I want to find the strain along [11-20] under uniaxial stress at which the density of TaB2 (P6/mmm) reaches 12.37 g/cm³, within 0.01 g/cm³, using PET-MAD-S 1.6 calculations in UPET. I can only run the calculations at -3.6, -2.4, -1.2 and 0 %.

Run 1 at 0 %: 12.29 g/cm³. Result is too low. From physics, stretching a crystal usually lowers its density. Next I ran −1.2 %, and it gave 12.37 g/cm³. That matches 12.37 g/cm³ within tolerance. Done.